# Which of the crystals of space group P1 reaches the wanted band gap

This section follows a search through 12 crystals of space group P1 for a band gap of 3.10 eV, with a tolerance of 0.10 eV, where each candidate was calculated in turn with WC in GPAW. The calculations start from structures that had already been relaxed with r2SCAN. Each candidate's mean atomic mass, available before the search, appears in the table below.

```
candidate      mean atomic mass (u)
Si3Ge2SnPb2C4                    68
CdAg2HgAs2S6                     73
AlGa6InN8                        42
Al2GaSbAsP                       59
Si3GeN4O2                        24
Pb2BiSb3S6O6                     71
CuInS2                           61
Cu2HgGeS4                        66
AlGa5Sb2As4                      77
Cs4Te3Se3                       115
SiGe3N4O2                        33
Y2Sc4AlGaN8                      35
```

Since earlier results for crystals of space group P1 mostly pair a higher mean atomic mass with a smaller band gap, candidates were chosen with this in mind.

1. The first calculation, for Y2Sc4AlGaN8, gives a band gap of 0.49 eV.
2. To raise the value, the search moves to a lower mean atomic mass and takes Si3GeN4O2 (24 u), which gives 4.30 eV.
3. A linear estimate from the two latest results places the target near a mean atomic mass of 27 u, so SiGe3N4O2, whose mean atomic mass of 33 u is the closest among those remaining, is next. It gives 3.35 eV.

No untried candidate lies in the range where the search now points. The results so far, read together with the guiding rule, indicate a mean atomic mass between 33 u and 35 u for the wanted crystal, and every candidate not yet computed lies outside it. The search therefore concludes here, with SiGe3N4O2 at 3.35 eV as the closest result.